Which of 11 crystals that contain mercury has a maximum zone-centre phonon frequency without LO shift of 168.0 cm⁻¹, within 8.0 cm⁻¹? We calculate the maximum zone-centre phonon frequency without LO shift one candidate at a time with PET-OMAD-S+D3(BJ) in UPET.

The table gives the known mean atomic mass of every candidate.

| candidate | structure | mean atomic mass (u) |
|---|---|---|
| Cd2Hg2Te3S | Pm | 130 |
| Mg2Cd3Hg3Se8 | P222 | 101 |
| ZnCdHgS3 | Imm2 | 79 |
| Hg2TeSe | R3m | 152 |
| ZnHg2Te3 | Imm2 | 142 |
| MgBeHgS3 | P3m1 | 55 |
| Zn3Hg2Te5 | I-4m2 | 124 |
| MgZnHgS3 | P3m1 | 64 |
| Zn2CdHg2Te5 | Imm2 | 128 |
| ZnHgS2 | P3m1 | 83 |
| Hg5Te2Se2S | R3m | 145 |

Earlier results for crystals that contain mercury show that a higher mean atomic mass mostly goes with a lower maximum zone-centre phonon frequency without LO shift, which guides the choice.

The calculation begins with Hg5Te2Se2S and yields 260.7 cm⁻¹. Since the value lies above the target, we turn to Hg2TeSe, whose mean atomic mass is higher at 152 u. It gives 170.0 cm⁻¹. After two runs, Hg2TeSe gives 170.0 cm⁻¹ and meets the target.